**Exercise: the pressure that gives Si2GeSnO8 (Cmmm) a chosen lattice parameter b**

Exercise: at which pressure does the lattice parameter b of Si2GeSnO8 (Cmmm) reach 6.163 Å, within 0.009 Å? Calculations with PBEsol in VASP answer this. Only the settings 0, 5, 10, 15 and 20 GPa can be used for runs.

A first run at 0 GPa yields 6.300 Å. So far the result is too high, and pressure usually shortens the lattice parameters. This points to 10 GPa, which gives 6.203 Å. The last two runs, joined by a straight line, meet the target at about 14.1 GPa. At 15 GPa, the nearest setting, the result is 6.162 Å. This matches 6.163 Å within the tolerance, which ends the search.

The table below collects each run in turn, from first to last.

| pressure (GPa) | b (Å) |
|---|---|
| 0 | 6.300 |
| 10 | 6.203 |
| 15 | 6.162 |